Choice of biaxial strain in the (001) plane for a target mean nearest-neighbour distance in ZnCu2SiTe4 (I-42m)

For ZnCu2SiTe4 (I-42m), the mean nearest-neighbour distance is to be brought to 2.5880 Å, within 0.0009 Å, by choice of biaxial strain in the (001) plane. Each run is a calculation with r2SCAN in VASP 6.6.1. The set of settings for which results can be obtained is limited to 0, +0.8, +1.6 and +2.4 %.

Starting at 0 % gives 2.5703 Å.

The value so far is too low. Since stretching a crystal usually moves its atoms apart, the next run uses +1.6 %. It gives 2.5819 Å.

From the last two runs, a straight line puts the target near +2.44 %. Taking the closest setting, +2.4 %, gives 2.5880 Å.

This meets the target 2.5880 Å within the tolerance. The search ends, having taken three runs.

The following table gives all runs in chronological order.

| strain (%) | mean nearest-neighbour distance (Å) |
|---|---|
| 0 | 2.5703 |
| 1.6 | 2.5819 |
| 2.4 | 2.5880 |